Using HSE06@PBE in GPAW 26.7.0, I search for the strain along [010] under uniaxial stress at which the band gap of Si2GeSnO8 (Pmmm) equals 4.098 eV, within 0.008 eV. Before these calculations, I relaxed the crystal structures with PBEsol. For this question, I am limited to 0, +0.8, +1.6 and +2.4 %.

A run at 0 % comes first, and it yields 4.263 eV. At the extreme setting I started from, the result was too high. With just one direction left open, +1.6 % is next, and it gives 4.153 eV. From the last two runs, a straight line suggests about +2.40 %. I take +2.4 %, the nearest available setting, which gives 4.101 eV. With this I have reached 4.098 eV within the tolerance, after three runs in all.